For VMoO5 (P4/n), the biaxial strain in the (001) plane that gives a density of states near the Fermi level of 0.359 states/eV per atom, within 0.003 states/eV per atom, is sought here with LDA in Quantum ESPRESSO. Before these calculations, all structures were relaxed with rev-vdW-DF2. Calculations can be carried out only at the following settings: -2.4, -1.2, 0, +1.2 and +2.4 %.

At 0 %, the first run gives 0.334 states/eV per atom. A second run at +1.2 % is needed, as the value is too low and one point does not show the direction. It gives 0.350 states/eV per atom. Next, a linear estimate through the last two runs gives about +1.9 %, so the run is made at +2.4 %, the nearest available. It gives 0.358 states/eV per atom. This meets the target: at +2.4 % the result is 0.358 states/eV per atom, after three runs in total.